We have 11 crystals that contain yttrium. We want one with a volume per atom of 12.97 Å³, give or take 0.40 Å³. Each candidate is calculated separately with r2SCAN in VASP.

The mean atomic mass does not need to be calculated. The table below gives it for every candidate.

```
candidate         structure  mean atomic mass (u)
YScO3      cubic perovskite                    36
YSc4InN6                 Cm                    39
YInN2                  R-3m                    58
YNbO4                P2_1/c                    41
YZr                 WC type                    90
YAuGe                P6_3mc                   120
LuYF6                 Fm-3m                    47
YRu2               P6_3/mmc                    97
Y2AlGaN4                 Cm                    41
Na2YS2F                Cmmm                    36
YHO2                 P2_1/m                    30
```

We can use earlier results for crystals that contain yttrium. In these, a higher mean atomic mass usually comes with a larger volume per atom. So the mean atomic mass helps us choose.

Our first choice is YSc4InN6. For it we obtain 12.23 Å³. This result is too low. So we pick a crystal with a higher mean atomic mass. We choose YNbO4, whose mean atomic mass is 41 u. It gives 13.12 Å³. So this crystal matches the target of 12.97 Å³. We can stop the search now.